The target is a formation energy of −1.70 eV/atom, within 0.10 eV/atom. The candidates are 15 crystals that contain lead. They are calculated one after the other with PBE in CP2K. Below are the candidates with their volume per atom, taken from earlier calculations.

| candidate | volume per atom (Å³) |
|---|---|
| Tl2SnPbI6 (P4/mmm) | 50.696 |
| Nb3Pb (Cu3Au type) | 19.747 |
| Zn3PbTe2Se2 (R3m) | 31.530 |
| ScNbPb2O6 (Pmm2) | 14.422 |
| HfTi2Pb3O9 (P4mm) | 13.977 |
| CaSn2PbO6 (P4/mmm) | 14.025 |
| LiPb2C4 (Amm2) | 21.601 |
| BaHf2PbO6 (I4mm) | 14.589 |
| SrPb3Se2S2 (R-3m) | 29.063 |
| CaCu2PbSe4 (P4/mmm) | 24.322 |
| HfTiPb2O6 (Amm2) | 13.800 |
| SrMgMoPbO6 (I-4) | 13.026 |
| SrPbO3 (Cmcm) | 15.399 |
| Ba2PbO4 (I4/mmm) | 18.872 |
| SnPbTeSe (Cm) | 31.786 |

The choice is guided by earlier results. For crystals that contain lead, a larger volume per atom mostly means a higher formation energy. The search begins with HfTiPb2O6. The result is −2.43 eV/atom. Since the result is too low, the next choice is LiPb2C4, with a larger volume per atom of 21.601 Å³. The calculation gives 0.68 eV/atom. A straight line through the two latest results hits the target at a volume per atom of roughly 15.631 Å³. The best match left is SrPbO3 with 15.399 Å³. Its value is −1.69 eV/atom. This crystal is the one we were looking for. The search ends after three runs.